## On the strain along [110] under uniaxial stress at which SrC2 (I4/mmm) attains a set transverse strain

For SrC2 (I4/mmm), the strain along [110] under uniaxial stress is varied until the transverse strain equals 0.18 % within 0.03 %. All runs use PBEsol+D4 in the unnamed code. Only the settings -3, -1.5, +1.5 and +3 % can be used for runs.

The first run is made at +3 %. Result: -0.33 %.

So far the result is too low. It is known that a crystal that is stretched in one direction usually shrinks across it. The next setting was therefore -1.5 %, which gave 0.18 %.

This result lies within the tolerance, so no further runs are needed. Total: two runs.